Among 9 crystals of space group P-4m2 that contain sulfur, a crystal with a volume per atom of 25.1 Å³ ± 0.3 Å³ is sought. Candidates are calculated one after another using MACE at the MACE-MPA-0 level.

The mean atomic mass is known for all candidates, as shown in the table.

```
candidate   mean atomic mass (u)
Cd2SeS                      84.0
Na2MgS2                     26.9
Hg2SeS                     128.1
ZnCdSeS                     72.2
Zn2SO                       44.7
Al3CuP2S2                   33.8
Zn2SeS                      60.4
Zr2HfSiS8                   53.8
Zn3CdTe2S2                  78.5
```

In earlier results for crystals of space group P-4m2 that contain sulfur, the mean atomic mass and the volume per atom mostly rise together: a higher mean atomic mass goes with a larger volume per atom. This trend is used in selecting the next candidate.

Hg2SeS was calculated first and yielded 29.1 Å³. As the last result is too high, Cd2SeS, with a lower mean atomic mass (84.0 u), was calculated next and gave 28.2 Å³. Since the value was above the target, Zn2SeS was tried next, with a lower mean atomic mass of 60.4 u. The result was 21.9 Å³. Joining the last two results by a straight line, the target corresponds to a mean atomic mass of approximately 72.4 u. The calculation for ZnCdSeS, the nearest remaining candidate at 72.2 u, gave 24.9 Å³. The result lies within the tolerance, and the crystal is taken as the one that was looked for.